At which biaxial strain in the (001) plane does the strain normal to the plane of Mg3TeC (Pm-3m) come to −0.90 %, within 0.09 %? This question is addressed by PBEsol+D3(BJ) calculations performed with SIESTA 5.4.2. The settings considered here are limited to -1.6, -0.8, +0.8 and +1.6 %.

An initial run at −0.8 % yields 0.48 %.

The present value is too high. Because a crystal that is stretched in a plane usually gets thinner across it, the appropriate next setting is +0.8 %, and this yields −0.44 %.

A straight line through the last two runs reaches the target at approximately +1.60 %. The nearest available setting, +1.6 %, gives −0.88 %.

As this matches −0.90 % within the tolerance, the procedure is complete after three runs.